A series of r2SCAN calculations with VASP was used to identify the pressure at which the minimum direct gap of AlGa2P3 (Cm) comes to 1.99 eV, within 0.01 eV. Calculations are available only at the following settings: 0, 1, 2, 3 and 4 GPa.

At 0 GPa, the calculation gives 1.91 eV. The first run used the extreme setting and returned a value that was too low. This left settings on a single side of it, of which 2 GPa was tried next. The result was 1.95 eV. A straight line through the last two runs reaches the target at about 4.0 GPa. The nearest available setting, 4 GPa, gives 1.99 eV. This lies within the tolerance of the target value, and the search therefore stops here.